SiC (zinc blende): strain along [110] under uniaxial stress required for a target Young's modulus

The strain along [110] under uniaxial stress is sought at which SiC (zinc blende) has a Young's modulus of 438.64 GPa, within 1.00 GPa, using calculations with PBEsol in Quantum ESPRESSO. No settings other than -2, -1, 0, +1 and +2 % were accessible to the calculations.

The initial run at +2 % yields 427.68 GPa.

The first run, at the extreme end of the available settings, gives a value below the target, so only the settings on one side remain. The next is 0 %, which gives 438.36 GPa. With this value inside the tolerance, no further runs are needed.